AlB5N6 (Amm2): minimum direct gap against pressure

The pressure giving AlB5N6 (Amm2) a minimum direct gap of 2.70 eV (within 0.01 eV) is sought. Each run uses rev-vdW-DF2 in VASP 6.6.1. Runs are available only at 0, 2, 4 and 8 GPa.

Start at 0 GPa. Result: 2.87 eV.

Result of the first run is above the target. That run already sat at the limit of the range, so the search can only move one way. 4 GPa gives 2.70 eV. The result is close enough to 2.70 eV. Search ends.